Using PBE in Quantum ESPRESSO, candidates among 16 crystals that contain tin are calculated one by one until one has a band gap within 0.090 eV of 1.830 eV.

Known volumes per atom of the candidates, from earlier calculations, are listed below.

```
candidate    structure  volume per atom (Å³)
MnSn2           I4/mcm                20.206
Sn3N4            Fd-3m                13.630
Si3SnO8             P3                17.942
CsSnI3          P4/mbm                48.927
CuSn         CsCl type                19.098
Si5Ge5Sn2C2        R3m                20.407
NiAuSn8           C222                24.951
Si7Sn            P-43m                22.056
Mg2HfSn2O8        C2/m                12.973
GeSn2N4             Pm                15.402
SnPb         CsCl type                30.111
SnPbSeS         P4/mmm                27.566
HfGeSn2O8           Cm                13.420
Ge3SnO8           Pmmm                10.493
Ba2RuSnO6        Fm-3m                13.932
ZrSnO4           P-4m2                11.812
```

To choose the next candidate, use the trend seen earlier for crystals that contain tin: those with a larger volume per atom mostly have a smaller band gap.

Candidate one, Si7Sn, has a band gap of 0.209 eV.

That is too low, so a crystal with a smaller volume per atom comes next: ZrSnO4, with a volume per atom of 11.812 Å³. It gives 1.763 eV.

Since this result meets the target within the tolerance, this crystal is the answer.